Task: find the biaxial strain in the (010) plane at which the minimum direct gap of Al3In2P4N (Cm) reaches 1.02 eV, within 0.03 eV. Each run calculates the minimum direct gap with PBEsol in SIESTA. Only the settings -2, -1, 0, +1 and +2 % are available for runs.

The search starts at 0 % with a result of 0.73 eV. To find the direction from a result that is too low, a second run is made at +2 %, giving 0.40 eV.

From a straight line through the last two results, the target lies near -1.8 %. At -2 %, the closest available setting, the result is 1.01 eV. The result lies within the tolerance of the target, and the search stops after three runs.